Search among crystals of space group I4/mcm that contain sulfur for a crystal with a set band gap

The question addressed is which of 10 crystals of space group I4/mcm that contain sulfur has a band gap of 0.271 eV, within 0.040 eV. The band gap is calculated one candidate at a time with r2SCAN in GPAW.

For each candidate, the mean nearest-neighbour distance has been determined in earlier calculations. These values are collected in the table below.

| candidate | mean nearest-neighbour distance (Å) |
|---|---|
| PbS2 | 2.4186 |
| AlGaS2 | 2.4389 |
| MgPbS2 | 2.6478 |
| BePbS2 | 2.3945 |
| GaS | 2.4808 |
| InS | 2.6945 |
| NaGaS2 | 2.4981 |
| CdPbS2 | 2.7265 |
| InTlS2 | 2.7090 |
| HgPbS2 | 2.7563 |

Earlier results for crystals of space group I4/mcm that contain sulfur show that those with a larger mean nearest-neighbour distance mostly have a larger band gap. This trend is used to guide the choice of candidates. A first calculation was made for InS, giving 0.386 eV. Since the result was too high, MgPbS2 was chosen next for its smaller mean nearest-neighbour distance of 2.6478 Å. A value of 0.298 eV was obtained. This crystal is therefore taken to be the one sought, and the search is concluded after two runs.